**Finding the biaxial strain in the (0001) plane that gives GaInN2 (R3m) a target volume per atom**

We want the volume per atom of GaInN2 (R3m) to come to 13.180 Å³, give or take 0.040 Å³, and we look for the biaxial strain in the (0001) plane that does this. Each run is a PBE calculation in VASP 6.6.1. We can only run the calculation at the following settings: -3.6, -2.4, -1.2 and 0 %.

We begin with -2.4 %, which gives 13.418 Å³. The value so far is too high. Since stretching a crystal usually gives it more volume, the next run uses -3.6 %, which gives 13.173 Å³.

This is close enough to 13.180 Å³, so the search is complete after two runs. Interpolated between the runs, exactly 13.180 Å³ corresponds to about -3.57 %.